The question addressed here is which strain along [001] under uniaxial stress gives Sn (Ia-3) a uniaxial stress of 0.5 GPa, to within 0.1 GPa. Runs are carried out with PBEsol in VASP 6.6.1. The available runs are restricted to -2, -1, +1 and +2 %.

At -1 %, the starting point, the result is -0.5 GPa. The value so far is too low. Since more stretching needs more tensile stress, the next setting lies on the side this indicates, and +2 % gives 0.9 GPa. The last two points, joined by a straight line, meet the target at around +1.1 %. Taking the nearest available setting, +1 %, the result is 0.5 GPa. The target is reached to within tolerance, and the search ends.

The following table sets out all of the runs above, in the order in which they were performed.

| strain (%) | uniaxial stress (GPa) |
|---|---|
| -1 | -0.5 |
| 2 | 0.9 |
| 1 | 0.5 |